Our question is this: which strain along [001] under uniaxial stress brings the volume per atom of Zr2NbN3 (I4/mmm) to 11.779 Å³, to within 0.006 Å³? To find out, we run calculations with PBE in VASP. Only the settings 0, +0.5, +1 and +1.5 % can be used for the runs, so we have to pick from this list.

Our first run is at 0 %. It gives 11.700 Å³.

The value so far is too low. Since stretching a crystal usually gives it more volume, the next run uses +1 %, and it gives 11.781 Å³. This falls within the tolerance, so the search is finished.